## Finding the strain along [100] under uniaxial stress that gives Mg2ZnCdSe4 (Pm) a set volume per atom

We want to find the strain along [100] under uniaxial stress at which the volume per atom of Mg2ZnCdSe4 (Pm) reaches 25.717 Å³, within 0.020 Å³. We answer this with calculations using r2SCAN+D3(BJ) in the unnamed plane-wave code. The runs are limited to -2, -1, 0, +1 and +2 %.

At 0 %, the first run gives 25.571 Å³. The value so far is too low. We know that stretching a crystal usually gives it more volume. So the next run used +2 %. It gave 25.773 Å³. A linear estimate from the last two runs gives about +1.4 %. The closest setting we have is +1 %. The run there gives 25.671 Å³. +1 % and +2 % are neighbouring settings. Their results enclose the target of 25.717 Å³. Still, both miss the tolerance. The nearer result is for +1 %, at 25.671 Å³. A straight line between them meets the target at about +1.5 %.

Here are all the runs, from first to last.

```
strain (%),volume per atom (Å³)
0,25.571
2,25.773
1,25.671
```